### Progress on finding the share of Te replaced by Se that gives AlAgSiTe4 (I-4) the wanted maximum zone-centre vibration frequency

Our aim was to locate the share of Te replaced by Se at which AlAgSiTe4 (I-4) has a maximum zone-centre vibration frequency of 413.68 cm⁻¹, allowing a deviation of 3.00 cm⁻¹, and we did this through a series of PBEsol calculations in the unnamed code. Our runs are restricted to 0, 25, 50, 75 and 100 %, which means any answer must come from among these points.

The search opened with a run at 25 %, which gave 377.99 cm⁻¹. As the value fell short of the target and one point could not show the way, we added a run at 50 %, which returned 381.94 cm⁻¹. Because the last step was too short, we took the next one further in the same direction, to 75 %, and obtained 401.44 cm⁻¹. The last two runs, joined by a straight line, point to about 91 %. At 100 %, the nearest setting we could use, the calculation gave 414.44 cm⁻¹. The result matches the target of 413.68 cm⁻¹ within the tolerance, and with four runs made the search was finished.